The task is to find the pressure at which NbC (rock salt) has an elastic constant C11 of 760.26 GPa, to within 3.00 GPa. The calculations use PBEsol in VASP. Keep in mind that runs exist only for 0, 2, 4 and 6 GPa, so the answer must be one of these settings.

The first run, at 0 GPa, gives 721.82 GPa. Run one used an extreme setting and fell short of the target. With only one direction left to try, 2 GPa came next and gave 741.09 GPa. A straight line through the last two runs reaches the target at about 4.0 GPa. The nearest available setting is 4 GPa, which gives 760.08 GPa. This is close enough to 760.26 GPa to stop, after three runs in total.